This search looks for the number of layers that gives SnSe2 (CdI2 type) a minimum direct gap of 2.473 eV, within 0.020 eV. All runs use PBE0@PBE in GPAW. Before these calculations, the geometries were relaxed with PBE+D3(BJ). Calculations can be done for 1, 2, 3 and 5 layers and for no other settings.

The first run is at 3 layers. It gives 2.205 eV. Below target. With one point the trend is unknown, so 5 layers is tried next. Result: 2.130 eV.

That step went the wrong way. Turning back to 1 layer gives 2.472 eV. The value is within the tolerance. The target was 2.473 eV. Runs made: three runs.